Using UPET with PET-OMat-S, we search for the share of N replaced by P at which the lattice parameter a of HfTiN2 (P4/mmm) equals 3.1297 Å, allowing 0.0060 Å. Runs can be performed at 0, 6.25, 12.5 and 25 %, but not at any intermediate setting.

The first calculation, at 6.25 %, yields 3.1498 Å. Too high so far. To see which way to move, we add a run at 12.5 %, giving 3.1715 Å. Fitting a straight line to the last two runs gives about 0.5 %. Running at 0 %, the nearest setting, yields 3.1262 Å. This matches the target of 3.1297 Å within the tolerance, so the search ends.